You want to know what biaxial strain in the (010) plane brings the volume per atom of FeP (Pnma) to 11.10 Å³, give or take 0.02 Å³. I find out with PBE in VASP. The available runs cover -3, -2, -1 and 0 %, with nothing in between.

The first result, at 0 %, is 11.35 Å³. So far the value comes out too high. I choose −1 % next because stretching a crystal usually gives it more volume, and it gives 11.22 Å³. Going by a straight line through the last two points, the target lies at about −1.9 %. So I take −2 %, the nearest setting, which gives 11.11 Å³. This lies within the tolerance, so I stop the search.